Task: find the biaxial strain in the (10-10) plane at which the volume per atom of Ti2C (R-3m) reaches 12.575 Å³, within 0.010 Å³. Calculations use GFN1-xTB in tblite 0.8.0. Runs are possible at -1.5, -1, -0.5 and 0 % only.

Start at -0.5 %. Result: 12.640 Å³. The last result was too high. The next step follows because stretching a crystal usually gives it more volume. It is -1 %, which gives 12.570 Å³.

This falls within the tolerance, and the search is done. For reference, interpolation puts exactly 12.575 Å³ at about -0.964 %.